Among 8 crystals that contain cadmium, one is wanted with an effective electron mass of 0.113 mₑ, give or take 0.010 mₑ. The effective electron mass comes from PBE calculations in GPAW, run for one candidate at a time. The structures used here come from an earlier relaxation with PBEsol. From earlier calculations, the candidates have the following values of band gap.

<table>
<tr><th>candidate</th><th>structure</th><th>band gap (eV)</th></tr>
<tr><td>Al2Ga2CdHgTe8</td><td>C2</td><td>1.29</td></tr>
<tr><td>CdHgS2</td><td>Pmn2_1</td><td>0.37</td></tr>
<tr><td>Ga3InCd2O8</td><td>R-3m</td><td>1.37</td></tr>
<tr><td>MnCdAg2Cl6</td><td>R3</td><td>1.46</td></tr>
<tr><td>MnCdCu2Cl6</td><td>R3</td><td>1.56</td></tr>
<tr><td>Mg3Zn6Cd3Se8S4</td><td>Cm</td><td>1.25</td></tr>
<tr><td>Cd4Te3Se</td><td>P3m1</td><td>0.43</td></tr>
<tr><td>MgCdGe2O6</td><td>R3</td><td>2.48</td></tr>
</table>

The choice here is guided by earlier results for crystals that contain cadmium, where a larger band gap has mostly come with a larger effective electron mass. The first crystal calculated is Ga3InCd2O8. Its effective electron mass is 0.180 mₑ. That is above the target. Next comes Mg3Zn6Cd3Se8S4, with a smaller band gap of 1.25 eV, and it gives 0.131 mₑ. That is too high, so the next candidate has a smaller band gap: Cd4Te3Se, with 0.43 eV. It gives 0.061 mₑ. After three runs, the search ends without a match. The results so far and the rule that guided the search point to a band gap between 0.43 eV and 1.25 eV, but none of the untried candidates falls in that range. The closest result was that of Mg3Zn6Cd3Se8S4, at 0.131 mₑ.